# Tuning the band gap of ScAl2InN4 (I-4) by biaxial strain in the (001) plane

The question for ScAl2InN4 (I-4) is which biaxial strain in the (001) plane puts its band gap at 2.58 eV, allowing 0.01 eV either way. We find out with LDA calculations in CP2K. Calculations were possible only at -1, 0, +1 and +2 %.

We start at 0 %, which gives 2.74 eV.

This is too high, but a single point does not show the direction, so we make a second run at +1 %. The result is 2.69 eV.

The step helped but fell short, so we push on to +2 %. The result is 2.58 eV.

With this result inside the tolerance, we can stop the search.